Selecting a crystal by minimum direct gap among crystals that contain boron

r2SCAN+D3(BJ) calculations in GPAW are run one candidate at a time to find which of 10 crystals that contain boron has a minimum direct gap of 5.67 eV, within 0.10 eV.

For the candidates, earlier calculations provide the volume per atom listed here.

```
candidate          volume per atom (Å³)
AlBN2 (P-4m2)                       8.0
B6PN5 (P-6m2)                      10.2
BSb (zinc blende)                  17.7
AlBAs2 (Pmm2)                      22.1
BAs (wurtzite)                     13.5
Ga2BAs2P (Imm2)                    18.5
AlB5N6 (P-62m)                      9.4
Al3BAs2P2 (P3m1)                   19.3
BN (NiAs type)                      5.3
BP (zinc blende)                   11.5
```

The choice is guided by earlier results for crystals that contain boron: those with a larger volume per atom mostly have a smaller minimum direct gap. For the first candidate, BSb, the result is 3.05 eV. Since the result is too low, B6PN5 is chosen for its smaller volume per atom (10.2 Å³). It gives 0.16 eV. Contrary to the rule of thumb, the value for B6PN5 is further from the target, so more than volume per atom matters. The search proceeds. BN follows, as its volume per atom of 5.3 Å³ is smaller and the last result was too low. The result is 5.70 eV. The search is complete, since this crystal's result is within the tolerance.